The question is at which pressure the lattice parameter a of In2Se2S (P3m1) reaches 3.8915 Å, within 0.0050 Å. I answered it with MACE-MPA-0+D3(BJ) calculations in MACE. I can only run it at 0, 1.5, 3 and 6 GPa.

Starting at 0 GPa, I got 3.9130 Å.

Right now the value is too high. Since pressure usually shortens the lattice parameters, I moved to 1.5 GPa. The value there is 3.8915 Å.

That is within the tolerance, so the search stops here.